Target: a mean nearest-neighbour distance of 2.424 Å for Li4PCl (R-3m), within 0.002 Å. The setting varied is biaxial strain in the (0001) plane, and each run is carried out with LDA in SIESTA 5.4.2. Only the settings -1, 0, +1 and +2 % are available for runs in this workflow.

The search begins with a run at -1 %. The result is 2.401 Å. At this point the result is too low. It is known that stretching a crystal usually moves its atoms apart, so the search moves to +1 %, obtaining 2.418 Å.

A straight line through the last two runs reaches the target at about +1.7 %. The nearest available setting is +2 %, which gives 2.427 Å. The workflow reports no suitable setting. The target, 2.424 Å, falls between the results of the adjacent settings +1 % and +2 %, and neither is within the tolerance. +2 % is the closer, giving 2.427 Å. A linear estimate puts the crossing at about +1.7 %.